At what pressure does LiNbS2 (P6_3/mmc) reach a volume per atom of 15.097 Å³, to within 0.080 Å³? Calculations with PBEsol in CP2K 2026.2 answer this. Any answer must be taken from the settings that can actually be run, which are 0, 3, 6 and 12 GPa.

At 0 GPa, the first value obtained is 15.601 Å³.

The current value is too high. It is known that pressure lowers the volume per atom, so 3 GPa is the sensible next step. The run at 3 GPa gives 15.091 Å³.

That is within the tolerance, and the search is complete.